The goal here is to find the strain along [100] under uniaxial stress at which Zr2TiVC4 (Pmmm) has a volume per atom of 11.67 Å³, within 0.01 Å³. We answer this with SevenNet-l3i5, using SevenNet 0.13.0. The set of allowed settings is limited to 0, +1, +2 and +3 %.

The search begins with a run at 0 %, which gives 11.53 Å³.

We know that stretching a crystal usually gives it more volume. With the current value too low, this points to +2 % as the next setting, which gives 11.66 Å³.

This meets the tolerance, and the search finishes.